The aim here is to find the thickness of a film with (110) faces at which the band gap of GaAs (zinc blende) reaches 0.91 eV, to within 0.01 eV. This was done with calculations using PW91 in SIESTA. All structures had first been relaxed with PBEsol, and these relaxed structures were then used for the calculations. In practice, runs were possible at the following settings and no others: 6, 10.1, 14.1 and 18.1 Å.

A first run was made at 6 Å, and the result is 0.26 eV.

The first run used the setting at one end of the available range, and the value it gave was too low. This meant that only the settings on one side of it were left to try, so the next run used 14.1 Å, which gave 0.87 eV.

The change was in the right direction but too small, so a run was made further along at 18.1 Å, giving 0.90 eV.

This is within the tolerance, so the search ended here.

A summary of each run, in the sequence in which they were made, is given in the table below.

```
thickness (Å)  band gap (eV)
6                       0.26
14.1                    0.87
18.1                    0.90
```